For ZrCl4 (P2/c), we seek the pressure that brings the lattice parameter c to 5.915 Å, allowing a deviation of 0.010 Å. The values come from ABINIT 10.8.3 calculations with PBE+D2. Calculations are available at 0, 1.5, 3 and 6 GPa and at no other settings.

Starting at 0 GPa gives a value of 6.218 Å. So far the result is too high. It is known that pressure usually shortens the lattice parameters, and this points the search toward 1.5 GPa. The value there is 6.113 Å. The linear estimate from the last two runs is about 4.3 GPa, and the nearest available setting, 3 GPa, yields 6.036 Å. Fitting a straight line to the last two runs gives an estimate of about 5.4 GPa for the target. With 6 GPa as the nearest available setting, the result is 5.919 Å. Here the result agrees with the target of 5.915 Å to within the tolerance, and the search closes after four runs.